The question here is which uniaxial strain along z brings the pressure of AlN (wurtzite) to 3.33 GPa, with a tolerance of 0.20 GPa. The runs were done with PBE in the unnamed plane-wave code. Keep in mind that runs can be done only at -2.4, -1.8, -1.2 and -0.6 %.

The search begins with a run at -2.4 %, which gives 4.58 GPa. Because stretching a crystal lowers the pressure in it, a value that is too high calls for -1.8 % next. This run gives 3.40 GPa. That is within the tolerance, which ends the search after two runs.